Screening crystals that contain oxygen for one particular longitudinal speed of sound

Among 13 crystals that contain oxygen, we look for a longitudinal speed of sound of 8.16 km/s, within 0.10 km/s. Calculations with PBE in Quantum ESPRESSO handle one candidate at a time. For every candidate, the mean atomic mass is already known:

| candidate | structure | mean atomic mass (u) |
|---|---|---|
| MgSnO3 | cubic perovskite | 38.20 |
| Ba3CdO4 | Pm-3m | 73.55 |
| Ba2CaMoO6 | Fm-3m | 50.67 |
| ZnCdO2 | P-4m2 | 52.45 |
| Ba2ZrPbO6 | Fm-3m | 66.91 |
| NaLi2C3N3O3 | Cm | 13.58 |
| Mg3ZnO4 | Pm-3m | 25.29 |
| ScGaO3 | cubic perovskite | 32.54 |
| BaRuO3 | cubic perovskite | 57.28 |
| AlInO3 | R3m | 37.96 |
| Ba2NbAlO6 | P4/mmm | 49.05 |
| CdO | rock salt | 64.20 |
| ScGa2InO6 | R3 | 39.52 |

For crystals that contain oxygen, the mean atomic mass and the longitudinal speed of sound tend to move in opposite directions. Earlier results show that a higher mean atomic mass mostly means a lower longitudinal speed of sound. The search follows that hint.

1. The first candidate is Ba2CaMoO6. Its longitudinal speed of sound comes out at 5.87 km/s.
2. The result is too low. The next pick is Mg3ZnO4, with a lower mean atomic mass of 25.29 u. It returns 8.22 km/s.

This crystal matches 8.16 km/s closely enough. The search is over.